### Matching a target Debye temperature within a set of crystals of three elements

Using SevenNet-0 in SevenNet, we went through 11 crystals of three elements one candidate at a time, looking for one with a Debye temperature of 320.6 K, within 10.0 K.

Earlier calculations give the mean nearest-neighbour distance for every candidate, as summarised in the following table.

```
candidate	structure	mean nearest-neighbour distance (Å)
TiAl2Ir	I-4m2	2.757
TaW2Mo	F-43m	2.780
TaNbCo4	Pmma	2.508
FeCo2Ni	P4mm	2.449
LiSbSe2	R-3m	2.854
Sc2TeO2	I4/mmm	2.353
TiNbCo4	Pmma	2.488
Zr2SiN4	Cc	1.893
InCu4Au	F-43m	2.622
Fe2CoNi	Pmm2	2.511
MgGeN2	R-3m	2.111
```

Earlier work on crystals of three elements shows that their mean nearest-neighbour distance and Debye temperature mostly move in opposite directions: a larger mean nearest-neighbour distance tends to mean a lower Debye temperature. This informs our choice.

The first candidate is InCu4Au, with a Debye temperature of 201.0 K. The value lies below the target, so we move to Sc2TeO2, whose smaller mean nearest-neighbour distance of 2.353 Å should help. It gives 322.7 K. This is within the tolerance of the target value, so this crystal is the one we were looking for, found after two runs.